For SiGe5N8 (Pm), the biaxial strain in the (001) plane that gives a band gap of 2.553 eV within 0.010 eV is determined with PBE, using CP2K. The geometries used here were obtained from an earlier relaxation with PBEsol. Runs are possible only at the following settings: -3.6, -2.4, -1.2 and 0 %.

At −2.4 %, a value of 2.730 eV is obtained in the first run. This is too high, and one run does not show which way to go, so a second run is made at −3.6 %. It gives 2.754 eV.

The direction of the last step was incorrect. A run on the opposite side, at −1.2 %, gives 2.664 eV. Since the target was approached but not reached, the next run is made further on, at 0 %, giving 2.548 eV. The tolerance is met, and the search is concluded after four runs.